The aim was to find, among 11 point defects in crystals that contain selenium, one whose maximum gap near the Fermi level is 0.67 eV to within 0.05 eV. I used LDA in the unnamed plane-wave code and calculated one candidate at a time. The table below lists the distance to the site's neighbours of each candidate, taken from earlier calculations.

| candidate | crystal structure | defect | mean distance to neighbours (Å) |
|---|---|---|---|
| MoSe2 | P6_3/mmc | Te-doped, cell of 24 atoms | 2.6753 |
| Mg2SeS | C2/m | Br-doped, −2.4% biaxial strain in the (11-20) plane, cell of 36 atoms | 2.7688 |
| Al2GaInTeSe3 | – | Sn-doped, sheet, cell of 32 atoms | 2.6771 |
| ZnCdSe2 | P3m1 | S-doped, cell of 36 atoms | 2.3977 |
| BiSbTeSe2 | – | Pb-doped, sheet, cell of 35 atoms | 3.0596 |
| WSe2 | – | 25% Nb, sheet | 2.5488 |
| Li3PSeS3 | Cm | Br-doped, cell of 64 atoms | 2.5219 |
| Mo3Se2S4 | – | Te-doped, sheet, cell of 27 atoms | 2.6810 |
| W2Se3S | P3m1 | Te-doped, cell of 24 atoms | 2.6871 |
| In4SeS5 | C2 | Ge-doped, cell of 40 atoms | 2.5442 |
| AlGaCu2Se4 | I-4 | As-doped, cell of 32 atoms | 2.3415 |

For point defects in crystals that contain selenium, earlier results indicate that a larger distance to the site's neighbours mostly goes with a larger maximum gap near the Fermi level, and I chose the candidates with this in mind.

A first run for Ge-doped In4SeS5 gives 0.33 eV. Too low, so I looked for a larger distance to the site's neighbours and took Te-doped MoSe2 (2.6753 Å). The result is 0.70 eV. This is the crystal sought, with a value that matches 0.67 eV within the tolerance.